### Adjustment of thickness of a film with (11-20) faces to reach a prescribed electron affinity for TiSiC2 (P3m1)

Sought is the thickness of a film with (11-20) faces at which TiSiC2 (P3m1) has an electron affinity of 3.88 eV, within 0.03 eV. Calculations with PBEsol in Quantum ESPRESSO 7.5 are used. Only 4.9, 6.5, 8.1 and 9.7 Å are supported as settings for new runs.

The first run, at 6.5 Å, gives 3.48 eV.

This is too low, and the direction is not yet known, so a second run is made at 4.9 Å. It gives 3.87 eV.

The target of 3.88 eV is thus met within the tolerance, and the search is concluded after two runs.